Which of 10 crystals of space group I-42m has a band gap of 0.7 eV, within 0.1 eV? The band gap is calculated with r2SCAN in VASP 6.6.1 for one candidate at a time. The structures used here had been relaxed beforehand with PBEsol.

Each candidate's mean atomic mass is known beforehand and appears in the table below.

```
candidate   mean atomic mass (u)
CdCu2SiTe4                 97.25
NaNbAg2Te4                105.25
Na2CdSnSe4                 74.12
Al2GaInN4                  36.82
K2AlInTe4                  91.30
CsLaSn2O6                  60.52
BaSrZr2O6                  50.34
ZrZnAg2Se4                 86.03
HfSn3O8                    55.22
Zn2SeS                     60.45
```

The choice is guided by earlier results for crystals of space group I-42m: in these, a higher mean atomic mass mostly comes with a smaller band gap.

The first candidate is Zn2SeS, and its band gap comes out as 2.3 eV. Since the result is too high, the next candidate has a higher mean atomic mass. This is CdCu2SiTe4, at 97.25 u, and it gives 0.7 eV. Since this is within the tolerance of the target value, this crystal is the one that was looked for, found after two runs.